**Screening crystals of space group C2 for a specified band gap**

Among 8 crystals of space group C2, a crystal is sought with a band gap of 4.03 eV, within a tolerance of 0.20 eV. The band gap of each candidate is calculated in turn with PBEsol, using VASP 6.6.1. The crystal structures had been relaxed beforehand with PBE. Each candidate is listed below with its mean atomic mass, which does not need to be calculated.

<table>
<tr><th>candidate</th><th>mean atomic mass (u)</th></tr>
<tr><td>B3BiO6</td><td>33.7</td></tr>
<tr><td>Ga3In2P5</td><td>59.4</td></tr>
<tr><td>Si3SnS8</td><td>38.3</td></tr>
<tr><td>Ga3In2As5</td><td>81.3</td></tr>
<tr><td>GeC2O6</td><td>21.4</td></tr>
<tr><td>Ga3In2Sb5</td><td>104.8</td></tr>
<tr><td>Ga3In2N5</td><td>50.9</td></tr>
<tr><td>Zr3Si2GeN8</td><td>36.8</td></tr>
</table>

Among crystals of space group C2, a higher mean atomic mass has in earlier results mostly gone together with a smaller band gap. The search draws on this tendency.

For Ga3In2As5, the first candidate, the calculation yields 0.00 eV. Since the value falls short of the target, the next candidate should have a lower mean atomic mass. The choice falls on GeC2O6 (21.4 u), which gives 4.01 eV. This identifies the crystal sought, and the search concludes after two runs.